The search ran over 12 crystals of space group I-4, looking for a maximum zone-centre phonon frequency without LO shift of 738.6 cm⁻¹ within 20.0 cm⁻¹. Candidates were calculated one after another with PET-OMat-S in UPET 0.3.1. The table below gave the bulk modulus for every candidate, taken from earlier calculations.

```
candidate    bulk modulus (GPa)
CdCuAgSnSe4                  49
CoAg2SiTe4                   45
Si4PbC5                     179
LiSnBO4                      77
LiMnAsO4                     50
CdCuAgSiSe4                  54
Si4SnC5                     186
Li2BeSnS4                    43
Na4VO4                       34
Be4HgTe5                     51
NaAl2AgTe4                   33
Si4GeC5                     197
```

Earlier results for crystals of space group I-4 showed that those with a higher bulk modulus mostly had a higher maximum zone-centre phonon frequency without LO shift. We used that to guide the choice.

First up was LiSnBO4. Its maximum zone-centre phonon frequency without LO shift was 886.8 cm⁻¹.

With the result above the target, we chose Na4VO4, which had a lower bulk modulus at 34 GPa, and got 752.1 cm⁻¹.

That matched 738.6 cm⁻¹, which made this the crystal we had been after.